At which share of S replaced by Se does the longitudinal speed of sound of SnS2 (Fd-3m) reach 3.193 km/s, within 0.050 km/s? This is answered with PBE calculations in the unnamed plane-wave code. Calculations can be carried out only at the following settings: 0, 25, 62.5, 75 and 100 %.

The first run, at 0 %, gives 4.141 km/s. With the first run at the end of the available range and its result too high, all remaining candidates lie on one side. 25 % is tried next and gives 3.858 km/s. Drawing a straight line through the last two results points to about 84 %. At 75 %, the nearest setting available, the result is 3.401 km/s. Using a straight line through the last two runs, the estimate is about 98 %. The nearest setting, 100 %, yields 3.205 km/s. The search is complete, since this value is within the tolerance.